**The ionisation energy of CdTe (wurtzite) as a function of thickness of a film with (11-20) faces**

I sought the thickness of a film with (11-20) faces at which the ionisation energy of CdTe (wurtzite) comes to 5.752 eV with a tolerance of 0.010 eV, running HSE06@PBE calculations in GPAW at several settings. Before these calculations, I relaxed the structures with a different method, PBEsol. Calculations are available only at the following settings: 4.6, 6.9, 9.2 and 11.5 Å.

A first calculation at 9.2 Å yields 5.818 eV. This is too high. Since one run does not tell me in which direction to move, I made a second run at 4.6 Å, which gives 5.978 eV. I reversed course and ran at 11.5 Å, on the other side, because the previous step had gone the wrong way. The result there is 5.753 eV. This meets the target of 5.752 eV within the tolerance, which concludes the search.